**Finding the strain along [0001] under uniaxial stress that gives In2TeC (R3m) the volume per atom we want**

The question here is at which strain along [0001] under uniaxial stress the volume per atom of In2TeC (R3m) reaches 26.143 Å³, within 0.030 Å³. We'll answer it with PBE calculations in CP2K. Keep in mind that the choices are -0.75, 0, +0.75 and +1.5 %. We can't do a run at any other setting.

We start at +0.75 % and get 26.079 Å³.

So far the result is too low. The physics helps here: stretching a crystal usually gives it more volume. Following that, we pick +1.5 %, which comes out at 26.227 Å³. At this point there's nothing left to try: +0.75 % and +1.5 % are neighbours, 26.143 Å³ lies between their results, and both are outside the tolerance. The nearer one is +0.75 %, giving 26.079 Å³. A linear estimate places the target at about +1.07 %.